Search log for ZnGeO3 (R3c): which biaxial strain in the (0001) plane gives a density of 6.325 g/cm³, with a tolerance of 0.020 g/cm³? Each point is a PBE+D3 calculation in CP2K 2026.2. Runs can be done at -2, -1, 0, +1 and +2 % only.

At 0 %, the first calculation returns 6.192 g/cm³. With the value too low and the fact that stretching a crystal usually lowers its density, -2 % is the next setting to run. It yields 6.356 g/cm³. Results at -2 % and 0 % fall on either side of the target, so the search moves to -1 %, between them, and gets 6.274 g/cm³. Between the neighbouring settings -2 % and -1 % the result passes 6.325 g/cm³, but neither run lands within tolerance. Best available is -2 % (6.356 g/cm³). Interpolating linearly gives about -1.6 %.